The aim is to find the biaxial strain in the (0001) plane at which the band gap of Cd2TeSe (P3m1) reaches 0.25 eV, within 0.01 eV. Calculations with PBE+D2 in ABINIT are used to answer this. The calculations used crystal structures that had been relaxed beforehand with PBE. The choice is limited to -1.5, 0, +1.5 and +3 %, because runs were possible only at these settings.

A first run at 0 % results in 0.19 eV.
The value is too low. Since a single run does not show the direction, a second run follows at -1.5 %, giving 0.15 eV.
The direction was wrong. A run on the other side, at +1.5 %, gives 0.22 eV.
A linear estimate from the last two runs puts the target at about +2.8 %, so the next run is at +3 %, the nearest setting available. It gives 0.25 eV.
This meets the target within the tolerance, which ended the search.